Calculations with PBEsol in VASP are used to find the pressure at which the lattice parameter a of TiS2 (I-42d) equals 5.19 Å within 0.01 Å. The available settings are 0, 0.5, 1 and 1.5 GPa. No other setting can be run.

A first run at 0 GPa yields 5.39 Å.

It is known that pressure usually shortens the lattice parameters. Because the current value is too high, the next run used 1 GPa and obtained 5.24 Å.

Drawing a straight line through the last two results puts the target near 1.33 GPa. The run at 1.5 GPa, the nearest setting, gives 5.19 Å.

This is within the tolerance. The search is complete after three runs.